Problem: among 12 films that contain silicon, find one with an ionisation energy within 0.100 eV of 4.567 eV. Method: LDA, in VASP 6.6.1, calculating one candidate after another. The crystal structures used here had been relaxed beforehand with PBE.

We start from known values. The band gap of each candidate has been calculated before, and the table shows the results.

| candidate | crystal structure | film | band gap (eV) |
|---|---|---|---|
| SiC(110) | zinc blende | 6.2 Å, H-capped | 2.38 |
| SnSiO4(110) | C222_1 | 15.8 Å | 2.41 |
| Si2GeSn(11-20) | P3m1 | 8.2 Å, H-capped | 1.28 |
| Si5Ge(100) | Imm2 | 3.9 Å, H-capped | 1.99 |
| Si2Ge(11-20) | P3m1 | 3.9 Å, H-capped | 2.04 |
| HfSiC2(11-20) | R3m | 8.3 Å | 0.69 |
| MgSiN2(100) | Pna2_1 | 8.0 Å | 2.11 |
| SiGeO4(010) | Cmmm | 12.4 Å | 2.03 |
| SiGeSn(010) | Cm | 8.4 Å, H-capped | 1.05 |
| SiGe(110) | zinc blende | 15.9 Å, H-capped | 0.82 |
| SiGe2(100) | Pmn2_1 | 8.0 Å, H-capped | 1.15 |
| ZnSiN2(11-20) | P3m1 | 6.2 Å | 1.27 |

For films that contain silicon, earlier results suggest that the ionisation energy tends to be higher when the band gap is larger. We let this guide the search. A calculation for Si2GeSn(11-20) comes first and yields 4.887 eV. We are above the target, so we move to SiGe2(100), with a smaller band gap of 1.15 eV. Its result is 4.690 eV. Drawing a straight line through the last two points, we expect the target near a band gap of 1.07 eV. The closest remaining candidate is SiGeSn(010), at 1.05 eV, which yields 4.771 eV. The result for SiGeSn(010) moved away from the target, against the rule of thumb. So the band gap is not all that counts, and we continue. Since the value is too high, we look for a smaller band gap. SiGe(110), at 0.82 eV, gives 4.568 eV. The result fits the target of 4.567 eV, so this is the crystal we wanted. In all, the search took four runs.